**Lattice parameter a of NbP (I4_1md) as a function of share of P replaced by As**

We look for the share of P replaced by As at which NbP (I4_1md) has a lattice parameter a of 3.3536 Å. A deviation of up to 0.0060 Å is accepted. Each run is a SevenNet-l3i5 calculation with SevenNet 0.13.0. Only the settings 0, 25, 50, 75 and 100 % are available for runs.

Starting point: 50 %. This gives 3.4099 Å. This is too high. One run does not show which way to go, so we try 25 % next. It gives 3.3784 Å. The last two runs suggest, by a straight line, a setting of about 5 %. The closest we can use is 0 %. It gives 3.3542 Å. That is close enough to 3.3536 Å. We stop after three runs.

Below is a record of each run. The first row is the first run made.

| share replaced (%) | a (Å) |
|---|---|
| 50 | 3.4099 |
| 25 | 3.3784 |
| 0 | 3.3542 |